The question is which of 9 crystals of the CsCl type that contain zinc has a maximum zone-centre phonon frequency without LO shift of 169.28 cm⁻¹, within 4.00 cm⁻¹. The maximum zone-centre phonon frequency without LO shift is calculated with LDA in GPAW 26.7.0, one candidate at a time. The following table gives the mean nearest-neighbour distance of the candidates. These values come from earlier calculations.

```
candidate  mean nearest-neighbour distance (Å)
ZnAg                                     2.661
LaZn                                     3.156
ZnCu                                     2.487
ZrZn                                     2.819
ZnAu                                     2.686
ZnNi                                     2.428
ZnCo                                     2.423
HfZn                                     2.789
YZn                                      3.006
```

Guide for the search: earlier results for crystals of the CsCl type that contain zinc. In these, the maximum zone-centre phonon frequency without LO shift is mostly lower where the mean nearest-neighbour distance is larger.

The first candidate is ZnAu. Its maximum zone-centre phonon frequency without LO shift comes out as 148.56 cm⁻¹. Since the value is too low, ZnCu follows. Its mean nearest-neighbour distance of 2.487 Å is smaller. The calculation gives 216.74 cm⁻¹. The target should lie near a mean nearest-neighbour distance of 2.626 Å, by a straight line through the last two results. ZnAg has 2.661 Å, the nearest value left. The calculation gives 166.91 cm⁻¹. This crystal is the one sought. The search ends after three runs.